This brief searches 16 crystals of space group Pm for one whose effective electron mass is 0.42 mₑ, to within 0.02 mₑ. Each candidate is calculated in turn with PBEsol, using VASP 6.6.1.

Earlier calculations give the minimum direct gap for every candidate, as shown in the table.

```
candidate    minimum direct gap (eV)
YSc2AlN4                        2.00
CaZn2CdO4                       0.94
ScAlN2                          0.65
Mg2Zn3Cd3O8                     0.50
YAl2BN4                         2.09
Sc2AlIn3N6                      1.77
HgSiH2O4                        1.17
Y2GaBN4                         1.82
MgCdSn2O4                       1.04
Mg3Cd3Te4S2                     0.78
Al3InN4                         2.07
GaInB2N4                        0.68
BaCaTi2O6                       2.27
AlIn3N4                         0.36
Ga3In2B3N8                      0.37
Ga7BN8                          2.20
```

Among crystals of space group Pm, a larger minimum direct gap mostly goes with a larger effective electron mass, according to earlier results. The search uses this to choose the next candidate.

We start with Mg3Cd3Te4S2, which gives 0.15 mₑ.

To bring the value up, the search moves to a larger minimum direct gap. With 1.77 eV, Sc2AlIn3N6 is chosen, and it gives 0.42 mₑ.

This crystal is the one that was looked for, and the search ends here.